**Choosing the share of S replaced by Se that gives WS2 (R3m) a wanted density**

This search concerns WS2 (R3m) and its density. The target is 9.195 g/cm³, with a tolerance of 0.080 g/cm³. The setting to vary is the share of S replaced by Se, and the runs use GFN1-xTB in tblite. The only settings that can be computed are 0, 25, 50 and 75 %.

The first run is at 25 %. It gives 8.705 g/cm³. This is too low. With one run, the right direction is unknown. The second run uses 75 %. Its result is 9.658 g/cm³.

By a linear estimate, the target lies at about 51 %. We take the nearest available setting, 50 %. The result is 9.199 g/cm³. This is within the tolerance of the target. The search stops here.